**Finding the biaxial strain in the (0001) plane that gives TaNbN2 (P-6m2) the wanted mean nearest-neighbour distance**

At which biaxial strain in the (0001) plane does the mean nearest-neighbour distance of TaNbN2 (P-6m2) reach 2.1824 Å, within 0.0005 Å? I ran PET-OMAD-S calculations in UPET to find out. For this check, the available settings are -1.5, -1, -0.5 and 0 %, so the answer has to come from one of those.

Run 1 at −1.5 % comes out at 2.1788 Å. The value so far is too low. Since stretching a crystal usually moves its atoms apart, the next run goes to −0.5 %, which gives 2.1857 Å. A straight line through the last two runs reaches the target at about −0.98 %. The nearest available setting is −1 %, which gives 2.1823 Å. Good enough. The search ends here, after three runs in total.